Here the search runs over 11 crystals of space group P6/mmm, seeking a maximum zone-centre phonon frequency without LO shift of 411.37 cm⁻¹ within 50.00 cm⁻¹. We compute one candidate at a time, with PBEsol in GPAW. The following table collects the mean nearest-neighbour distance of the candidates, as found in earlier calculations.

<table>
<tr><th>candidate</th><th>mean nearest-neighbour distance (Å)</th></tr>
<tr><td>Hf</td><td>2.9192</td></tr>
<tr><td>TiB2</td><td>1.9493</td></tr>
<tr><td>In2Ni3Au</td><td>2.5793</td></tr>
<tr><td>Nb</td><td>2.6484</td></tr>
<tr><td>Ag</td><td>2.6975</td></tr>
<tr><td>LiC6</td><td>1.5612</td></tr>
<tr><td>ZrB2</td><td>2.0554</td></tr>
<tr><td>MnB2</td><td>1.8941</td></tr>
<tr><td>LaHg2</td><td>3.0628</td></tr>
<tr><td>AuC6</td><td>1.6541</td></tr>
<tr><td>HfB2</td><td>2.0387</td></tr>
</table>

Earlier results for crystals of space group P6/mmm show that those with a larger mean nearest-neighbour distance mostly have a lower maximum zone-centre phonon frequency without LO shift. This guides the choice of the next candidate. Our first choice is LiC6. Its maximum zone-centre phonon frequency without LO shift is 1428.74 cm⁻¹. That is too high, so next we take a crystal with a larger mean nearest-neighbour distance: Nb, whose mean nearest-neighbour distance is 2.6484 Å. It gives 198.18 cm⁻¹. A linear estimate based on the last two results suggests a mean nearest-neighbour distance of about 2.4600 Å. We therefore calculate In2Ni3Au, whose mean nearest-neighbour distance of 2.5793 Å is the nearest remaining, and find 250.14 cm⁻¹. Too low. The next candidate, ZrB2, has a smaller mean nearest-neighbour distance (2.0554 Å) and gives 789.72 cm⁻¹. There is no match, then. According to both the search rule and the results in hand, the crystal we want ought to have a mean nearest-neighbour distance somewhere between 2.0554 Å and 2.5793 Å. None of the untried candidates lies between those values. Of everything computed, In2Ni3Au came closest, at 250.14 cm⁻¹.